There are 12 crystals that contain selenium to choose from. The aim is a band gap of 2.302 eV, within 0.100 eV. Candidates are calculated one after the other with PBE0@PBE in GPAW 26.7.0. Before these calculations, the structures were relaxed with another method. That method was PBE. The mean atomic mass of all candidates is already available. It is listed below.

| candidate | mean atomic mass (u) |
|---|---|
| NaLaSeO (R3m) | 64.2 |
| YInSeO (Pmm2) | 74.7 |
| ZrHfSe4 (P-4m2) | 97.6 |
| Cd5Te2Se3 (Imm2) | 105.4 |
| ZnCdSeS (I2_12_12_1) | 72.2 |
| SrSnSe2 (P4/mmm) | 91.1 |
| MgSe (P6_3mc) | 51.6 |
| HfSnSe4 (I-4) | 102.2 |
| SrSnSe2 (Imma) | 91.1 |
| ZnCdSe2 (P-4m2) | 83.9 |
| Pb6Te3Se2S (C2) | 151.3 |
| Mg2BeSeS2 (P3m1) | 33.5 |

For crystals that contain selenium, earlier results link mean atomic mass and band gap. When the mean atomic mass is higher, the band gap is mostly smaller. This guides the search.

SrSnSe2 (Imma) is the first candidate. It gives a band gap of 1.312 eV. Since the result is too low, the next candidate has a lower mean atomic mass. It is NaLaSeO, whose mean atomic mass is 64.2 u. The calculation gives 3.721 eV. The last two results define a straight line. That line reaches the target at a mean atomic mass of about 80.0 u. Of the candidates left, ZnCdSe2 is nearest (83.9 u). It yields 2.235 eV. The value meets the target of 2.302 eV. The search ends with this crystal.